The question was what biaxial strain in the (0001) plane brings the density of B2PN (R3m) to 3.141 g/cm³, give or take 0.010 g/cm³. I searched for the answer with LDA in VASP. Any run I do has to be at one of -2, -1, 0, +1 and +2 %, as no other settings are possible.

I began with 0 %, which gave 3.231 g/cm³. The value so far was too high. Since stretching a crystal usually lowers its density, I knew which side to go to, and the next run at +2 % gave 3.121 g/cm³. The results at 0 % and +2 % enclose the target, and a run at +1 % between them gave 3.175 g/cm³. I could not find a setting within the tolerance. The target, 3.141 g/cm³, lies between what I got for +1 % and for +2 %, which are next to each other in the list. +2 % is closer, with 3.121 g/cm³, and linear interpolation suggests the target would be reached near +1.6 %.